At which share of Al replaced by Co does the volume per atom of Al (fcc) come to 13.4 Å³, within 0.3 Å³? PBEsol calculations in Quantum ESPRESSO were used to find out. The calculations could be set up at 0, 25, 50 and 100 % and at no other settings.

Run one was done at 0 % and gave 16.2 Å³.

The initial setting was at one end of the range, and the result was too high. All remaining candidates lay on one side of it. The next run used 25 % and gave 13.3 Å³. The result met the target of 13.4 Å³ within the tolerance, so no further runs were made.